## Tuning the band gap of Zn3HgTe2Se2 (P3m1) by biaxial strain in the (0001) plane

We look for the biaxial strain in the (0001) plane that brings the band gap of Zn3HgTe2Se2 (P3m1) to 0.47 eV, within 0.02 eV, calculating each setting with HSE06+D3(BJ) in VASP. Before these calculations, the structures were relaxed with PBE. We can only run the calculations at -3, -1.5, 0, +1.5 and +3 %.

At 0 %, the first result is 0.41 eV. Since the value is too low and one run cannot tell the direction, we also run at +3 %. The result is 0.54 eV.

A linear estimate based on the last two runs gives +1.4 %. Next is +1.5 %, the closest available setting, with a result of 0.48 eV. With 0.48 eV at +1.5 %, the target is met. In total we needed three runs.